**Finding the pressure at which CaRh2 (cubic Laves) reaches a target density of states near the Fermi level**

The question addressed here is which pressure brings the density of states near the Fermi level of CaRh2 (cubic Laves) to 1.07 states/eV per atom, to within 0.01 states/eV per atom, and it is answered by a series of PBE calculations with the unnamed code. Runs are available at 0, 2.5, 5, 7.5 and 10 GPa and at no other setting.

We begin at 0 GPa, where the calculation yields 1.09 states/eV per atom. The extreme setting used in the first run produced a value that was too high, which leaves only one side of the range open. The run with 5 GPa follows and gives 1.04 states/eV per atom. The linear estimate from the last two runs places the target at roughly 2.0 GPa, so the next run is made at 2.5 GPa, the nearest setting available. It gives 1.07 states/eV per atom. The target of 1.07 states/eV per atom is thus met within the tolerance, which concludes the search.